At which biaxial strain in the (0001) plane does the density of Ni4CuAgSn2 (R-3m) reach 9.610 g/cm³, within 0.020 g/cm³? We answer this with PBE calculations in VASP. No setting other than -1.6, -0.8, 0, +0.8 and +1.6 % can be sampled.

We start at -0.8 % and obtain 9.520 g/cm³.

-1.6 % is chosen next because the value is too low and stretching a crystal usually lowers its density. This run gives 9.602 g/cm³.

This lies within the tolerance, and the search ends after two runs.